For Cu2HIO (Pnma), the pressure is varied until the density is 6.83 g/cm³ within 0.10 g/cm³. Each run is a PBEsol calculation in the unnamed plane-wave code. Possible settings: 0, 4, 8 and 16 GPa only.

Starting at 0 GPa: 5.24 g/cm³.
Current result too low, and pressure raises the density, so the search moves to 4 GPa. Result: 5.92 g/cm³.
Following a straight line through the last two runs, about 9.4 GPa should hit the target. At 8 GPa, the nearest setting available, the result is 6.82 g/cm³.
Target reached within the tolerance after three runs, so no further runs are needed.